The goal is a density of states near the Fermi level of 0.450 states/eV per atom for NbMoS4 (single layer), with a tolerance of 0.004 states/eV per atom. We vary the biaxial strain in its plane and calculate each case with LDA in GPAW 26.7.0. Runs can only be made at -2, -1, 0, +1 and +2 %.

The search begins at 0 %, and this run gives 0.488 states/eV per atom. The result is too high, but one point alone does not show the direction. A second run at +2 % gives 0.441 states/eV per atom. The runs at 0 % and +2 % bracket the target. A run at +1 %, which lies between them, gives 0.462 states/eV per atom. The search ends without a match. The results for +1 % and +2 % bracket 0.450 states/eV per atom, yet neither falls within the tolerance. We keep +2 % as the closest, at 0.441 states/eV per atom. A linear estimate places the target near +1.6 %.